Looking through crystals of three elements for a crystal of the right band gap

Out of 12 crystals of three elements, which one has a band gap of 3.09 eV, to within 0.10 eV? I calculated the candidates one by one with PBEsol+D3(BJ) in GPAW. All structures used here come from an earlier relaxation with PBEsol. As a guide, the mean atomic mass of all candidates is listed here.

| candidate | mean atomic mass (u) |
|---|---|
| Cs6Br4O (R-3c) | 103 |
| ZnHgSe2 (P3m1) | 106 |
| Si3SnO8 (P2/m) | 28 |
| Na5InS4 (P2_1/m) | 36 |
| Cu2SnS3 (Cc) | 57 |
| Al2GaN3 (Immm) | 28 |
| Al2AsP (P-4m2) | 40 |
| NaLiTe2 (P6_3/mmc) | 71 |
| ZnSiO3 (C2/m) | 28 |
| Bi2TeO2 (I4/mmm) | 116 |
| AlGaO3 (R-3c) | 29 |
| MgBe2N2 (P-3m1) | 14 |

In crystals of three elements, the mean atomic mass and band gap have tended to move in opposite directions in earlier results: a higher mean atomic mass mostly means a smaller band gap. That guides the search. Starting with MgBe2N2, the calculated band gap is 4.16 eV. Too high, so the next choice is Al2AsP, whose mean atomic mass is higher at 40 u. The result is 1.13 eV. Too low, so the next choice is Si3SnO8, whose mean atomic mass is lower at 28 u. The result is 3.00 eV. This crystal matches the target within tolerance, which ends the search.